This study seeks the biaxial strain in the (100) plane that brings the volume per atom of ZrHf3O8 (Pmm2) to 10.80 Å³, within 0.02 Å³, by means of PET-OMAD-S+D3(BJ) calculations with UPET 0.3.1. Runs could be performed exclusively at 0, +0.75, +1.5 and +2.25 %, and no intermediate settings were considered.

We begin at 0 %, which gives 10.71 Å³. The current value is too low. As stretching a crystal usually gives it more volume, the appropriate next setting is +0.75 %, for which the calculation returned 10.81 Å³. This falls within the tolerance, and the search is accordingly concluded. From the interpolated results, exactly 10.80 Å³ corresponds to a setting of about +0.675 %.